Target: a density of states near the Fermi level of 1.00 states/eV per atom ± 0.03 states/eV per atom, sought among 15 sheets that contain chlorine. Each candidate is a separate PBE+D3(BJ) calculation in VASP. For each candidate, the mean nearest-neighbour distance is already known from earlier calculations and is given here.

| candidate | form | mean nearest-neighbour distance (Å) |
|---|---|---|
| Ca2FeClO3 | 2 layers | 2.1812 |
| HfSbCl | 3 layers | 2.7354 |
| RuCl2O | 2 layers | 2.1135 |
| YZrCl2 | single layer | 2.6924 |
| ZrTiP2Cl2 | 2 layers | 2.4979 |
| NbWN2Cl2 | 2 layers | 2.1844 |
| VBrClO | 3 layers | 2.1333 |
| Nb3Cl8 | 3 layers | 2.4734 |
| VCl3 | 2 layers | 2.3693 |
| VSbN2Cl2 | 2 layers | 2.2416 |
| YInCl2 | turned 180°, Cl over Y | 2.7481 |
| TaAsCl | 2 layers | 2.5881 |
| Ni2PBr2Cl | 2 layers | 2.3428 |
| MgCuBr3Cl | 2 layers | 2.4901 |
| NbBiCl | single layer | 2.7018 |

Among sheets that contain chlorine, a larger mean nearest-neighbour distance has mostly gone with a higher density of states near the Fermi level in earlier results. The search used this as a guide.

Starting with NbBiCl, the calculated density of states near the Fermi level is 0.54 states/eV per atom. Too low. Moving to a larger mean nearest-neighbour distance, the search takes YInCl2, at 2.7481 Å, which returns 0.99 states/eV per atom. This crystal meets the target within the tolerance, and the search finished after two runs.